Among 10 crystals that contain selenium, one is sought whose density lies within 0.20 g/cm³ of 4.49 g/cm³. Each candidate is calculated in turn with MACE-MPA-0+D3(BJ) in MACE 0.3.16. Already available for all candidates is the mean atomic mass, tabulated below.

```
candidate	structure	mean atomic mass (u)
MgAl2Se2S2	R-3m	42.9
MoTeSe	R3m	100.8
SnSeS	I2_12_12_1	76.6
W3MoSe4S4	Pm	91.0
In6TeSe2S3	Cm	89.2
ZrHf2SeS5	P3m1	76.4
ZrHf2SnSe8	I-42m	99.9
ZnHgSeS	P3m1	94.3
In2SeS	P3m1	85.2
Mg6Te5Se	Cm	71.9
```

Earlier work on crystals that contain selenium shows that a higher mean atomic mass is mostly found together with a higher density, and this is used to direct the search. MoTeSe is calculated first, giving a density of 7.57 g/cm³. Since the value lies above the target, Mg6Te5Se is chosen for its lower mean atomic mass of 71.9 u. Its result is 3.76 g/cm³. Estimate (straight line through the last two results): mean atomic mass about 77.4 u. Nearest remaining: SnSeS (76.6 u). Result: 4.56 g/cm³. That identifies the crystal in question, and the search stops here.